**Biaxial strain in the (11-20) plane and the minimum direct gap of LiAlO2 (R-3m)**

The aim of this series of runs is to find the biaxial strain in the (11-20) plane at which the minimum direct gap of LiAlO2 (R-3m) reaches 6.31 eV, within 0.02 eV. Each run is a PBEsol calculation in Quantum ESPRESSO. Calculations in this data set can be run only at -0.8, 0, +0.8 and +1.6 %, and no intermediate settings are available.

Starting at 0 %, the value obtained is 6.47 eV. This is too high, and a single run does not show which way to move, so a second run is made at +0.8 %, which gives 6.31 eV. This meets the target of 6.31 eV within the tolerance, and the search stopped after two runs in total.